For Cd3HgTe3S (R3m), the share of Te replaced by Se is sought at which its Debye temperature comes to 167.54 K, within 0.80 K, by means of PET-OMat-S+D3(BJ) calculations performed with UPET. Calculations are available only at 0, 33.3, 66.7 and 100 %, so the answer can be given only in terms of these settings.

A first calculation at 66.7 % gives a value of 160.73 K. The value lies below the target, but one run alone cannot show which way to go, and a second run at 100 % therefore follows. It gives 168.06 K. The result is thus within the tolerance, which concludes the search after two runs.